## What share of Au replaced by Na gives Au (bcc) the lattice parameter a we are after

To find the share of Au replaced by Na at which Au (bcc) has a lattice parameter a of 3.291 Å (within 0.020 Å), I did a series of PET-OMat-S runs with UPET. The set-up only allows runs at 0, 25, 50, 75 and 100 %, so I can't check any intermediate values.

To begin with I did a run at 50 % and got 3.528 Å. That is above the target. To see which way the value moves, a second run was needed, and at 25 % it gave 3.353 Å. Still short of the target, though heading the right way, so I pushed on to 0 % and got 3.302 Å. That falls within the tolerance, so no further runs were needed.